At what biaxial strain in the (10-10) plane does the strain normal to the plane of Ba2Cu2AsP (P-6m2) come to 2.1 %, give or take 0.2 %? This search answers the question with PBEsol calculations run in VASP 6.6.1. Runs are available at -3, -1.5, +1.5 and +3 % and at no other settings.

We begin at -1.5 % and obtain 1.0 %. The value obtained so far is too low. Since a crystal that is stretched in a plane usually gets thinner across it, the next run uses -3 %, which gives 2.0 %. That is within the tolerance, and the search stops here, after two runs in total.